We look among 11 crystals of four elements for one whose Debye temperature equals 280.38 K to within 20.00 K. Each candidate in turn receives a MACE-MPA-0 calculation in MACE 0.3.16. The starting point is the volume per atom of each candidate, which earlier calculations supply as follows.

| candidate | volume per atom (Å³) |
|---|---|
| Hf2SiGeO8 (P2/c) | 11.430 |
| MnCdCoSi (P4mm) | 13.708 |
| ScFeAu2O4 (P-3m1) | 13.621 |
| YSc2In2N5 (R3m) | 12.718 |
| Ta4InTe4Se4 (F-43m) | 26.813 |
| YSc4InN6 (Pm) | 12.276 |
| HfNbCN (P3m1) | 11.584 |
| Ga4SbAs2P (Pmm2) | 24.267 |
| La2AlFeO6 (C2/m) | 11.866 |
| SiGeSnO6 (P1) | 15.264 |
| SrCa2BiP (P4/mmm) | 32.286 |

The choice of the next candidate follows a trend seen in earlier results for crystals of four elements: a larger volume per atom mostly comes with a lower Debye temperature. We take HfNbCN first and obtain a Debye temperature of 557.11 K. The value lies above the target. We therefore choose Ga4SbAs2P, with a larger volume per atom of 24.267 Å³, and obtain 292.99 K. With this crystal the search reaches its goal. It takes two runs in all.